# Which biaxial strain in the (0001) plane gives SnS2 (CdI2 type) the wanted strain normal to the plane

The task was to set the biaxial strain in the (0001) plane so that SnS2 (CdI2 type) had a strain normal to the plane of 0.4 %, within 0.1 %. Calculations with PET-MAD-S 1.6+D3(BJ) in UPET 0.3.1 answered it. Runs were possible only at -1, -0.5, +0.5 and +1 %.

A first run at +0.5 % came out at −0.4 %. We had a value that was too low. The physics was clear: a crystal that is stretched in a plane usually gets thinner across it. So −1 % came next. Its result was 0.7 %.

A straight line through the last two runs reached the target at about −0.59 %. The nearest available setting was −0.5 %. It gave 0.4 %. That fell within the tolerance. No further run was needed.